We look among 12 crystals that contain gallium for one whose shear modulus equals 24.84 GPa to within 2.00 GPa. Each candidate in turn receives a PET-MAD-S 1.6 calculation in UPET 0.3.1. The following table gives, for every candidate, the formation energy known from earlier calculations.

```
candidate      structure  formation energy (eV/atom)
Al8GaInP10            Cm                     -0.6729
Ga4B2Sb3P3            P1                     -0.0901
Ga2In4As3N3           Cm                     -0.1006
Al3GaB2P6             Cm                     -0.4096
Al2GaIn2P5            Cm                     -0.5356
Ga4Sb3As           P-43m                     -0.2698
Ga6Bi5Sb              Cm                     -0.0612
Ti2AlGa             Pmmm                     -0.5055
AlGaSbP               Cm                     -0.3664
YSc8GaN10           P2/m                     -1.9639
GaIn4Sb2As3          R3m                     -0.2767
Al2Ga3InAs4P2         P1                     -0.5044
```

The choice of the next candidate follows a trend seen in earlier results for crystals that contain gallium: a higher formation energy mostly comes with a lower shear modulus. We begin with Ti2AlGa, which gives 68.18 GPa. This result is too high, so we turn to a crystal with a higher formation energy: Ga6Bi5Sb, whose formation energy is -0.0612 eV/atom. It gives 24.93 GPa. With this crystal the search reaches its goal. It takes two runs in all.